The task is to find the pressure at which ZnCd4HgS6 (Cm) has a band gap of 0.650 eV, within 0.007 eV. Each trial is an LDA calculation in GPAW. All geometries were taken from earlier relaxations with PBE. The settings at which a run can be made are 0, 1, 2, 3 and 4 GPa, and none besides.

A first calculation at 0 GPa yields 0.546 eV. With the first run made at a limit of the range and its value too low, settings on only one side are left for consideration. 2 GPa is selected next. The result is 0.617 eV.

A linear estimate from the last two runs puts the target at roughly 2.9 GPa. The nearest setting we can use is 3 GPa, and there the result is 0.649 eV. That result is close enough to the target of 0.650 eV, and the search ends after three runs.